Using GLLB-SC in GPAW, I look for the strain along [010] under uniaxial stress at which Al2In2As3P (Cm) reaches a band gap of 1.63 eV, within 0.01 eV. Before these calculations, all structures were relaxed with PBEsol. Available settings: -2.4, -1.6, -0.8 and 0 %. Calculations at other settings are not possible.

I start at 0 % and obtain 1.79 eV. My first run used the setting at one end of the range, and its result came out too high. That leaves only settings on one side, so I ran -1.6 % next, which gives 1.69 eV. From a straight line through the last two points, the target lies at roughly -2.56 %. I use -2.4 % and get 1.63 eV. This result lies within the tolerance of the target, and I stop after three runs.